This section looks for the share of N replaced by C at which the lattice parameter a of TiNbN2 (P4/mmm) is 3.07 Å, within 0.01 Å. All runs use PET-MAD-S 1.6 in UPET. Calculations can be carried out only at the following settings: 0, 25, 50, 75 and 100 %.

The first run, at 50 %, gives 3.10 Å. To find the direction, a second run is made at 100 %, because the first value is too high. The result is 3.12 Å. Wrong direction. At 25 %, on the other side, the result is 3.09 Å. The last step went the right way but not far enough, so the next run is at 0 %, further on. It gives 3.07 Å. The search is complete, since this value is within the tolerance.